Finding the pressure that gives Ti6Ga16Ni7 (Fm-3m) a chosen mean nearest-neighbour distance

For Ti6Ga16Ni7 (Fm-3m), the question is which pressure gives a mean nearest-neighbour distance of 2.454 Å, with a tolerance of 0.002 Å. The runs use PBEsol in VASP 6.6.1. Calculations are available only at 0, 1.5, 3, 4.5 and 6 GPa.

The first run, at 1.5 GPa, gives 2.463 Å. So far the value is too high. It is known that pressure usually brings the atoms closer together, and this points to 4.5 GPa as the next setting. The calculation there gives 2.445 Å. By a linear estimate from the last two runs, the target lies at about 3.0 GPa. The closest setting that can be used is 3 GPa, and it gives 2.453 Å. Since the value is now within the tolerance, no further runs are needed. The search took three runs in all.